Density of ZnCdSeS (P3m1) as a function of biaxial strain in the (0001) plane

The aim is to set the biaxial strain in the (0001) plane so that ZnCdSeS (P3m1) reaches a density of 4.898 g/cm³, to within 0.010 g/cm³. Calculations with SevenNet-0 in SevenNet are used for this. Runs are only possible at -2.4, -1.2, 0, +1.2 and +2.4 %.

A first calculation at 0 % gives 4.822 g/cm³. So far the value is too low. Since stretching a crystal usually lowers its density, the search moves to -2.4 %. The result is 4.968 g/cm³.

From the last two runs, a linear estimate gives roughly -1.2 %. The closest setting we can use is -1.2 %. There the value is 4.894 g/cm³. That is close enough to 4.898 g/cm³. The search stops after three runs.